# The band gap of MgS (rock salt) as a function of the pressure

The task is to find the pressure that brings the band gap of MgS (rock salt) to 3.491 eV, within 0.010 eV. Each run is a calculation with r2SCAN in GPAW 26.7.0. Calculations are available only at the following settings: 0, 3, 6, 9 and 12 GPa.

We begin at 6 GPa. The result is 3.621 eV.

The value is too high, but one run gives no direction. A further run at 0 GPa is needed. It yields 3.485 eV. The target of 3.491 eV is thus met. The search required two runs.